# Choosing the share of Hf replaced by Ti that gives ZrHf3TeSe7 (single layer) a wanted mean nearest-neighbour distance

This search concerns ZrHf3TeSe7 (single layer) and its mean nearest-neighbour distance. The target is 2.576 Å, with a tolerance of 0.006 Å. The setting to vary is the share of Hf replaced by Ti, and the runs use PBEsol in GPAW. We can run calculations at the following settings only: 0, 33.3, 66.7 and 100 %.

The first setting tried is 66.7 %. The calculation gives 2.587 Å. The first value lies above the target. One run cannot tell which way to move. A second run at 33.3 % gives 2.624 Å. The direction was wrong. The next run goes the other way, to 100 %. It gives 2.558 Å. Between 66.7 % and 100 % the result passes the target of 2.576 Å. Neither of these neighbouring settings lands within the tolerance. There is no further setting between them. The closest is 66.7 %, giving 2.587 Å. Linear interpolation places the target at about 79 %.